Finding the strain along [010] under uniaxial stress at which TiWO5 (Pmm2) reaches a given transverse strain

We searched for the strain along [010] under uniaxial stress that brings the transverse strain of TiWO5 (Pmm2) to 0.39 % within 0.04 %, using PBE in VASP. No setting other than -1.6, -0.8, +0.8 and +1.6 % can be run.

The run at +1.6 % comes first and gives −0.34 %. Because a crystal that is stretched in one direction usually shrinks across it, a result that is too low points to +0.8 %. That run gives −0.19 %. From a straight line through the last two runs, the estimate is −2.29 %. The run at −1.6 %, nearest to it, gives 0.39 %. The result is within tolerance, which ends the search after three runs.